**A search over the share of Sb replaced by As for the Young's modulus of BaMg2Sb2 (P-3m1)**

Using PET-OMAD-S as run in UPET 0.3.1, calculations are performed for BaMg2Sb2 (P-3m1) at several values of the share of Sb replaced by As until its Young's modulus lies within 1.00 GPa of 67.22 GPa. It should be kept in mind that the runs are restricted to the settings 0, 25, 50, 75 and 100 %.

Starting at 75 %, the calculation returns 71.77 GPa. With the value above the target and only one run available, it is not clear in which direction to proceed, so the setting is tried at 100 % as well. This gives 79.19 GPa.

Drawing a straight line through the last two runs places the target near 60 %. The closest setting that can be used is 50 %, and there the result is 67.44 GPa. This result lies close enough to the target, so no further runs are needed.